Matching a wanted electron affinity among sheets that contain sulfur

The task is to find, among 12 sheets that contain sulfur, one with an electron affinity of 3.985 eV within 0.070 eV. The electron affinity is calculated with HSE06 in VASP 6.6.1, candidate by candidate. The structures used here had been relaxed with PBE+D3(BJ). The band gap of each candidate is known from earlier calculations:

| candidate | form | band gap (eV) |
|---|---|---|
| HfSnSe2S2 | 2 layers | 0.177 |
| ZrHf3Se4S4 | single layer | 1.366 |
| Hf2TiSnS8 | single layer | 1.329 |
| HfSeS | single layer | 1.451 |
| W3MoS8 | single layer | 2.461 |
| Mo2TeS3 | 2 layers | 1.627 |
| ZnCdP2S6 | single layer | 3.364 |
| InS | 3 layers | 2.068 |
| Bi2Se2S | 3 layers | 0.815 |
| MoS2 | turned 180°, S over S | 2.171 |
| Sb4Se3S3 | single layer | 1.070 |
| HfTiS4 | 2 layers | 1.025 |

Among sheets that contain sulfur, a larger band gap has mostly gone with a smaller electron affinity in earlier results, and the choice follows this.

1. Run 1, ZrHf3Se4S4: 4.945 eV.
2. Too high. We move to a larger band gap and take W3MoS8 (2.461 eV), which gives 3.708 eV.
3. Linear estimate from the last two results: band gap about 2.216 eV. Nearest remaining: MoS2, with 2.171 eV, giving 3.946 eV.

This is the crystal that was looked for, and the search ends.